We search 9 crystals that contain zirconium for one with an effective electron mass of 0.47 mₑ (to within 0.01 mₑ), calculating candidates one by one with optB88-vdW in VASP. The geometries used here come from earlier relaxations with PBE. We start from the band gap of the candidates, as found in earlier calculations.

| candidate | band gap (eV) |
|---|---|
| ZrSiGeO6 (P2) | 4.29 |
| Zr2GeO6 (C222) | 4.34 |
| ZrSiC2 (P6_3mc) | 0.89 |
| CsZr2BiO6 (P4/mmm) | 1.95 |
| ZrSnPb2O6 (Pmm2) | 2.25 |
| Zr3Si3N8 (P-6) | 2.13 |
| RbZr2BiO6 (P4/mmm) | 1.96 |
| Ba4ZrHfSn2O12 (I4/mmm) | 1.96 |
| SrCaZr2O6 (P4/mmm) | 3.37 |

We are guided by a trend from earlier results for crystals that contain zirconium: a larger band gap mostly comes with a larger effective electron mass.

Our first calculation, for Zr2GeO6, yields 0.68 mₑ. The value is above the target. The next candidate should have a smaller band gap. ZrSnPb2O6 has 2.25 eV, and it gives 0.47 mₑ. This crystal is the one we were looking for, and the search ends here after two runs.